Which share of S replaced by Te gives Cu3SbS4 (I-42m) a mean nearest-neighbour distance of 2.5779 Å, within 0.0100 Å? Runs with PBEsol in VASP settle this. Only 0, 25, 50, 75 and 100 % may be used as settings for the runs.

The first run, at 50 %, gives 2.3564 Å. Since the result falls short of the target and one run gives no direction, we next try 0 % and obtain 2.2883 Å.

Wrong direction. The next run is on the other side, at 75 %, and gives 2.3915 Å. Since the last step did not go far enough, 100 % is tried next, giving 2.5732 Å. The result agrees with the target of 2.5779 Å within the tolerance, so no further runs are needed.

All the runs mentioned so far are given in the table below, in the order of calculation.

\begin{tabular}{lr}
\hline
share replaced (\%) & mean nearest-neighbour distance (Å) \\
\hline
50 & 2.3564 \\
0 & 2.2883 \\
75 & 2.3915 \\
100 & 2.5732 \\
\hline
\end{tabular}